The question here is at which compressive stress along z the shortest interatomic distance of TiSi2 (Cmcm) reaches 2.401 Å, within 0.001 Å, and we answer it with PBE calculations in the unnamed plane-wave code. Now, runs can be done at -5, -2, 0 and 1 GPa, but not at any other setting.

The first run is at -5 GPa, and it comes out at 2.421 Å. The first run lay at the limit of the available settings, and its value is too high. Of the settings left, -2 GPa is taken next. The result is 2.410 Å. From the last two runs, a straight line suggests about 0.5 GPa. So 0 GPa is next, being the nearest we have, and it comes out at 2.404 Å. The linear estimate from the last two runs is about 1.0 GPa. We take 1 GPa, as close as we can get, which gives 2.401 Å. This lands close enough to 2.401 Å, so we are done after four runs.

If you want the whole sequence at a glance, every run so far is in the table below, in the order it was made.

```
stress (GPa)  shortest distance (Å)
-5                            2.421
-2                            2.410
0                             2.404
1                             2.401
```